The question was which of 13 sheets that contain tellurium has an interlayer binding energy of 0.182 J/m², within 0.005 J/m². The interlayer binding energy was calculated with r2SCAN+D3(BJ) in VASP 6.6.1, for one candidate at a time. Earlier calculations have already provided the layer spacing of every candidate. These values are listed here:

| candidate | form | layer spacing (Å) |
|---|---|---|
| Ga2TeSe | parallel, Te over Ga | 8.2681 |
| HgPbTe2 | parallel, Te over Hg | 8.5678 |
| BiSbTeSe2 | parallel, Se over Se | 10.8876 |
| ScSbTe3 | turned 180°, Te over a deeper Te | 10.4299 |
| Bi2Te2Se | parallel, Te over Se | 11.2213 |
| SnTeS | turned 180°, Te over S | 7.1131 |
| HfTeSe | parallel, Se over Hf | 6.6738 |
| Ti2PTe2 | turned 180°, Te over Te | 10.2836 |
| Bi2TeSe2 | turned 180°, Se over Se | 11.0090 |
| BiSbTe2Se | turned 180°, Te over Se | 10.3222 |
| GaInTe2 | parallel, Te over a hollow | 8.7414 |
| MoTeS | parallel, Te over Mo | 6.6687 |
| ZnSnTe2 | parallel, Te over a hollow | 8.4428 |

The candidates were chosen with the help of earlier results for sheets that contain tellurium, in which a larger layer spacing mostly goes together with a lower interlayer binding energy.

The first candidate taken was HfTeSe, and its interlayer binding energy came out as 0.291 J/m².

The result exceeded the target, and HgPbTe2, whose layer spacing was 8.5678 Å, was chosen for its larger layer spacing. It gave 0.253 J/m².

To bring the result down, Ti2PTe2 was taken next, as its layer spacing of 10.2836 Å is larger. It gave 0.303 J/m².

The rule of thumb did not hold for Ti2PTe2: its result lies further from the target. So more than the layer spacing counts, and further candidates were calculated. To bring the result down, Bi2Te2Se was taken next, as its layer spacing of 11.2213 Å is larger. It gave 0.182 J/m².

This agrees with the target of 0.182 J/m² within the tolerance, and the search was concluded with this crystal. In total, four runs were made.